The aim is a maximum zone-centre phonon frequency without LO shift of 723 cm⁻¹ (within 20 cm⁻¹) among 12 crystals of four elements. PET-OMat-S calculations in UPET 0.3.1 treat one candidate at a time.

Each candidate's mean atomic mass, available beforehand, is tabulated below.

| candidate | structure | mean atomic mass (u) |
|---|---|---|
| La2NiGeO6 | P4/mmm | 50.5 |
| Ta4Co6CuRu | Cm | 103.5 |
| LaCoAgSi2 | I-4m2 | 72.4 |
| Mn2Cu2SbAs | P4mm | 72.3 |
| AlGaW2S8 | Cm | 60.1 |
| La2AlBO6 | P4/mmm | 41.2 |
| Ti2CrC2N | I4mm | 31.0 |
| YSc4AlN6 | Cm | 31.6 |
| Ga2InBiAs2 | P3m1 | 102.2 |
| ZrSi7Ge3C5 | Pm | 35.4 |
| Ta2Ge2SnC | I-4m2 | 106.3 |
| Mn2GaFeC | P4/mmm | 49.5 |

Guided by earlier results for crystals of four elements, in which a higher mean atomic mass mostly accompanies a lower maximum zone-centre phonon frequency without LO shift, the search picks candidates accordingly.

1. The calculation for Ta4Co6CuRu comes first and returns 355 cm⁻¹.
2. Next is La2NiGeO6, whose mean atomic mass of 50.5 u is lower. Its result is 689 cm⁻¹.
3. Following a straight line through the last two results points to a mean atomic mass of roughly 45.1 u. The nearest candidate, La2AlBO6 with 41.2 u, gives 730 cm⁻¹.

The result matches the target of 723 cm⁻¹, so this crystal is the one sought.